We want to find the strain along [001] under uniaxial stress at which the mean nearest-neighbour distance of ScTaO4 (P2/c) reaches 1.965 Å, within 0.001 Å. To answer this, we run calculations with PBE in VASP. For this question, the available settings are -1.5, 0, +1.5 and +3 %, and we cannot compute any values in between.

We begin with a run at 0 %, which gives 1.969 Å.

The current value is too high, and stretching a crystal usually moves its atoms apart. The next setting is therefore −1.5 %. It returns 1.965 Å. Since the value is within the tolerance, the search ends.